At what pressure does the volume per atom of NaZnHCl2 (Pmmm) come to 13.985 Å³, within 0.200 Å³? To find out, calculations were run with PBE in Quantum ESPRESSO. Calculations are available only at the settings 0, 5, 10, 15 and 20 GPa.

The initial run is made at 0 GPa and gives 17.781 Å³. It is established that pressure lowers the volume per atom. Since the value so far is too high, the search moved to 10 GPa, where the calculation gave 14.903 Å³. From the last two runs, a linear estimate puts the target at roughly 13.2 GPa. At 15 GPa, the nearest setting available, the result is 14.092 Å³. The result falls within the tolerance, which ends the search after three runs.